## Search for the pressure at which GePb3C2 (P3m1) reaches a target density

This section describes a search for the pressure that brings the density of GePb3C2 (P3m1) to 9.01 g/cm³, with a tolerance of 0.02 g/cm³. All runs use PET-OMAD-S in UPET. The available settings are limited to 0, 1, 2 and 3 GPa, and no runs are possible at other values.

The search is started at 3 GPa, where 9.44 g/cm³ is found. The next setting is 1 GPa, since the value so far is too high and pressure raises the density. The run with 1 GPa returns 9.16 g/cm³.

A straight line through the last two runs reaches the target at about -0.1 GPa. The nearest available setting, 0 GPa, is used next and gives 9.02 g/cm³. The target is thereby met within the tolerance, so no further runs are made.